Selection of a candidate from crystals of space group P4/nbm on the basis of formation energy

This section describes a search among 9 crystals of space group P4/nbm for a formation energy of −2.63 eV/atom (tolerance 0.10 eV/atom). Candidates were calculated sequentially with PBEsol in GPAW. For reference, the values of mean nearest-neighbour distance obtained in earlier calculations are summarised below for all candidates.

| candidate | mean nearest-neighbour distance (Å) |
|---|---|
| BaRu2PbO6 | 2.11 |
| Ga4In | 2.71 |
| ZrGeO4 | 1.87 |
| ZnGa4 | 2.63 |
| Ta4BC | 2.43 |
| GaInSe2 | 2.68 |
| Ga4Pb | 2.80 |
| HfGeO4 | 1.87 |
| PtGe4 | 2.59 |

For crystals of space group P4/nbm, earlier calculations indicate that the formation energy is mostly higher where the mean nearest-neighbour distance is larger. This relation informed the order in which candidates were examined.

For Ga4Pb, taken first, the result is 0.06 eV/atom. Being above the target, this result points to a smaller mean nearest-neighbour distance. ZrGeO4, with 1.87 Å, was therefore calculated next and gives −2.62 eV/atom. The search thus ends with this crystal, whose value agrees with the target of −2.63 eV/atom within the tolerance.